# Search over pressure for a target change in volume per atom in AgW (CsCl type)

Calculations with MACE-MPA-0 in MACE 0.3.16 were run to find the pressure that brought the change in volume per atom of AgW (CsCl type) to -5.3 % within 0.3 %. No runs could be made outside the settings 3, 6, 9 and 12 GPa.

At 3 GPa, the initial run yielded -1.6 %. The initial setting was at one end of the range, and the result was too high. All remaining candidates lay on one side of it. The next run used 6 GPa and gave -3.1 %. A linear estimate from the last two results put the target at about 10.4 GPa. The run was made at 9 GPa, the closest setting, and gave -4.5 %. A straight-line estimate through the last two results gave roughly 10.7 GPa. Rounded to the nearest available setting, 12 GPa, this yielded -5.8 %. Between the neighbouring settings 9 GPa and 12 GPa the result crossed -5.3 %, but no available setting came within the tolerance. The best result was -5.8 %, from 12 GPa. A linear estimate placed the crossing near 10.8 GPa.